### Searching crystals of space group R3c for a given elastic constant C33

The target is an elastic constant C33 of 54 GPa, with a tolerance of 8 GPa, among 13 crystals of space group R3c. Each candidate is calculated separately with PBEsol in VASP. For each candidate, the formation energy from earlier calculations is as follows.

| candidate | formation energy (eV/atom) |
|---|---|
| CdTiO3 | -2.33 |
| AgNO3 | -0.35 |
| GaInO3 | -1.79 |
| HfCdO3 | -2.61 |
| CsGeF3 | -2.47 |
| YInO3 | -2.64 |
| Au3AsS3 | -0.06 |
| MgSiO3 | -2.77 |
| AlInSe3 | -0.62 |
| Na3AsS3 | -0.85 |
| ScInO3 | -2.62 |
| ZrCdO3 | -2.52 |
| NaBiO3 | -1.19 |

In earlier results for crystals of space group R3c, the formation energy and the elastic constant C33 mostly move in opposite directions. A higher formation energy therefore points to a lower elastic constant C33, and that guides the choice. The search begins with AlInSe3, which gives 111 GPa. To bring the value down, the next candidate has a higher formation energy: Au3AsS3 (-0.06 eV/atom). The result is 51 GPa. That result is within the tolerance of the target, so this is the crystal the search was after.